We determine the biaxial strain in the (010) plane at which the density of Si2GeO6 (C2) reaches 2.87 g/cm³ to within 0.01 g/cm³, using rigid-ion Morse calculations in LAMMPS 22 Jul 2025. Runs are available exclusively at 0, +1.2, +2.4 and +3.6 %, and no intermediate settings were examined.

A first run is performed at 0 % and gives 3.02 g/cm³.
The result to date is too high. It is established that stretching a crystal usually lowers its density, so the search continues with +1.2 %, for which a value of 2.95 g/cm³ is obtained.
From a linear estimate through the last two points, the target should lie at roughly +2.6 %. At +2.4 %, the closest available setting, we obtain 2.87 g/cm³.
This value meets the target within the tolerance, and no further calculations are required.